We screen 11 films with (010) faces that contain oxygen for an electron affinity of 6.577 eV, with a tolerance of 0.200 eV. Each calculation uses PBEsol in VASP and treats a single candidate. Known values of the band gap, from earlier calculations, are listed for each candidate in the table.

| candidate | crystal structure | film | band gap (eV) |
|---|---|---|---|
| Li4TaAlO6(010) | Amm2 | 10.3 Å | 3.2 |
| HfGeO4(010) | P2_1/m | 7.8 Å | 4.0 |
| ZnCdO2(010) | Cm | 8.5 Å | 0.8 |
| ScInCu2O4(010) | C2/m | 4.9 Å | 0.7 |
| NiWO4(010) | P2/c | 5.6 Å | 0.6 |
| MgZn3O4(010) | Cm | 8.1 Å | 1.7 |
| Li2PdO2(010) | Immm | 3.8 Å | 1.3 |
| In2Ag3BiO6(010) | C2/m | 5.1 Å | 1.1 |
| Li2NbSbO6(010) | Amm2 | 13.3 Å | 1.6 |
| LiHC2O2(010) | P-1 | 14.1 Å | 3.0 |
| Li4SiGeO6(010) | Cm | 14.2 Å | 4.1 |

In earlier results for films with (010) faces that contain oxygen, a larger band gap usually accompanies a smaller electron affinity. Candidates are chosen with this in mind.

1. Our first candidate, ZnCdO2(010), yields 5.132 eV.
2. This falls short of the target. The next candidate has a smaller band gap. We choose NiWO4(010), with 0.6 eV, which yields 6.573 eV.

This crystal is therefore the one sought, and the search ends.